This part looks for the biaxial strain in the (100) plane that gives TiO2 (C2/m) a mean nearest-neighbour distance of 1.861 Å, within 0.001 Å. All runs use PBEsol in VASP. Calculations are only available at the following settings: -0.75, 0, +0.75 and +1.5 %.

The first run, at 0 %, gives 1.852 Å. The value so far is too low. Since stretching a crystal usually moves its atoms apart, the next setting to try is +0.75 %, which gave 1.857 Å.

The linear estimate from the last two runs is about +1.35 %. The nearest setting we can use is +1.5 %, and it gives 1.861 Å. That is within the tolerance, so the search stops here.